Calculations with LDA in SIESTA 5.4.2 are used to establish the biaxial strain in the (001) plane that gives Nb (bcc) a mean nearest-neighbour distance of 2.831 Å, to within 0.001 Å. Only the settings -1.5, -0.75, 0, +0.75 and +1.5 % can be used for runs.

At 0 %, a value of 2.819 Å is obtained. The current value being too low, the next setting is taken on the side indicated by the fact that stretching a crystal usually moves its atoms apart. At +1.5 %, 2.831 Å is found. With this result inside the tolerance, the search is complete after two runs.